Thickness of a hydrogen-capped film with (110) faces as a means to set the ionisation energy of SiC (zinc blende)

At which thickness of a hydrogen-capped film with (110) faces does the ionisation energy of SiC (zinc blende) come to 5.259 eV, within 0.004 eV? This is answered with r2SCAN in GPAW. The geometry of each crystal was relaxed beforehand, using PBE. The calculations cover only the settings 6.2, 9.3, 12.4 and 15.5 Å.

A first run is made at 12.4 Å. The result is 5.270 eV. This lies above the target. To find the direction, a second run is made at 6.2 Å. The result is 5.362 eV. The direction was wrong. The next run is therefore at 15.5 Å. It gives 5.259 eV. That is within the tolerance, so no further run is needed.